### Finding a target mean nearest-neighbour distance within crystals that contain tungsten

Task: among 15 crystals that contain tungsten, find one with a mean nearest-neighbour distance of 2.5833 Å, within 0.0070 Å. The mean nearest-neighbour distance is calculated one candidate at a time with PBE+D3(BJ) in VASP. For all candidates, the mean atomic mass is available beforehand:

| candidate | structure | mean atomic mass (u) |
|---|---|---|
| WS2 | Pmn2_1 | 83 |
| W4SeS7 | P3m1 | 87 |
| WMoS4 | P-3m1 | 68 |
| ZrWTeS3 | P3m1 | 83 |
| W4Te3Se5 | Cm | 126 |
| V3WS8 | Imm2 | 49 |
| TaWSe3S | Pm | 106 |
| W2Mo2TeSe6S | P3m1 | 99 |
| HfWS4 | R3m | 82 |
| WSe2 | R3m | 114 |
| W3MoSe8 | Imm2 | 107 |
| TaWMo2Se8 | Cm | 99 |
| W2Mo2Se3S5 | Cm | 80 |
| WS2 | CdI2 type | 83 |
| VW3S8 | Imm2 | 72 |

In earlier results on crystals that contain tungsten, mean atomic masses and mean nearest-neighbour distances mostly rise together: a higher mean atomic mass, a larger mean nearest-neighbour distance. That guides the choice.

WS2 (Pmn2_1) comes first, with a mean nearest-neighbour distance of 2.4132 Å. To bring the value up, the next candidate has a higher mean atomic mass: W4Te3Se5 (126 u). It returns 2.5849 Å. This is the crystal that was looked for.